Finding the biaxial strain in the (001) plane that gives V2W2CN3 (Pmm2) a wanted volume per atom

I ask at which biaxial strain in the (001) plane the volume per atom of V2W2CN3 (Pmm2) reaches 9.64 Å³, within 0.02 Å³, and answer it with PBEsol calculations in Quantum ESPRESSO 7.5. Calculations can be done at -1, 0, +1 and +2 % and at no other settings.

A first calculation at 0 % yields 9.37 Å³.

The value so far is too low. Since stretching a crystal usually gives it more volume, I move to +1 %, which gives 9.51 Å³.

A linear estimate from the last two runs puts the target near +1.9 %. I run at +2 %, the closest available setting, and get 9.64 Å³.

This meets the target of 9.64 Å³ within the tolerance, so no further run is needed.

All runs mentioned above appear in the following table in the order of their making.

| strain (%) | volume per atom (Å³) |
|---|---|
| 0 | 9.37 |
| 1 | 9.51 |
| 2 | 9.64 |